**Search over biaxial strain in the (110) plane for a given density of ZnTe (zinc blende)**

The runs below seek the biaxial strain in the (110) plane at which ZnTe (zinc blende) has a density of 5.647 g/cm³, within 0.007 g/cm³. All of them were carried out with PBEsol in the unnamed code. Runs can be carried out at 0, +0.5, +1 and +1.5 % and at no other settings.

The initial run is made at 0 % and gives 5.743 g/cm³.

The value so far was too high, and since stretching a crystal usually lowers its density, the search moved to +1 %, which gave 5.668 g/cm³.

Drawing a straight line through the two most recent results puts the target at about +1.28 %. The closest setting that can be used is +1.5 %, which gives 5.631 g/cm³.

No setting met the tolerance. +1 % and +1.5 % are neighbouring settings whose results lie on either side of the target of 5.647 g/cm³, but neither comes close enough. The closer of the two is +1.5 %, with 5.631 g/cm³, and a straight line between the two results reaches the target at about +1.28 %.